Finding the strain along [001] under uniaxial stress at which TiVO4 (Cmmm) reached the volume per atom we wanted

We wanted to find the strain along [001] under uniaxial stress at which TiVO4 (Cmmm) had a volume per atom of 10.429 Å³, give or take 0.004 Å³. For that we ran PBE in VASP. Only the settings 0, +1.5, +3 and +4.5 % are admissible for the calculations.

Our first try was at 0 %, which came out at 10.381 Å³. Since stretching a crystal usually gives it more volume, and our value was too low, we went to +1.5 % next. It came out at 10.430 Å³. That was within the tolerance, so we stopped there. Between the runs, an interpolation put exactly 10.429 Å³ at roughly +1.47 %.